**Finding the right biaxial strain in the (0001) plane for a chosen c-axis Drude plasma energy in Os (hcp)**

The aim here is to find the biaxial strain in the (0001) plane at which Os (hcp) has a c-axis Drude plasma energy of 9.544 eV, give or take 0.020 eV, using calculations with optB86b-vdW in VASP. Only certain settings are open to the calculations here, namely -1.6, -0.8, 0, +0.8 and +1.6 %.

Starting at 0 %, we obtain 9.375 eV. The result lies below the target. To learn which way to move, we need a second point, so the next run is at +1.6 %. It comes out at 9.232 eV.

A linear estimate from the last two runs points to roughly -1.89 %, so the next run is at -1.6 %, the nearest available, giving 9.536 eV. That is within the tolerance, so the search stops here.

Below, the runs are listed one by one, in the same order as they were performed.

```
strain (%),c-axis Drude plasma energy (eV)
0,9.375
1.6,9.232
-1.6,9.536
```